Sought: a crystal among 12 crystals that contain tin whose maximum zone-centre phonon frequency without LO shift is 715.7 cm⁻¹, within 20.0 cm⁻¹. The maximum zone-centre phonon frequency without LO shift is obtained with rev-vdW-DF2 in VASP, for one candidate at a time. The mean nearest-neighbour distance of each candidate, known from earlier calculations, is listed in the following table.

```
candidate	structure	mean nearest-neighbour distance (Å)
ZnSnTe2	P4mm	2.839
Sn2H2O	C2/m	2.003
PdSn2	I4/mmm	2.885
SnO	Pmn2_1	2.149
Mg2CdSnO4	Pm	2.100
ZrSnSe2S2	Pm	2.598
GeSnS2	P4/nmm	2.651
SnPbBr4	R-3m	3.035
SnO2	rutile	2.077
SnTe2	CdI2 type	3.070
SnSe	P4/nmm	2.890
ZnSnS2	P4mm	2.510
```

Earlier results for crystals that contain tin show that those with a larger mean nearest-neighbour distance mostly have a lower maximum zone-centre phonon frequency without LO shift. This was used to guide the choice of candidates.

SnPbBr4 is calculated first. A maximum zone-centre phonon frequency without LO shift of 156.6 cm⁻¹ is obtained. A crystal with a smaller mean nearest-neighbour distance is required, as the last value is too low. ZnSnS2, whose mean nearest-neighbour distance is 2.510 Å, yields 275.9 cm⁻¹. The last value lies below the target. Moving to a smaller mean nearest-neighbour distance, SnO2 (2.077 Å) is calculated, and 724.1 cm⁻¹ is obtained. SnO2 meets the target with 724.1 cm⁻¹, after three runs.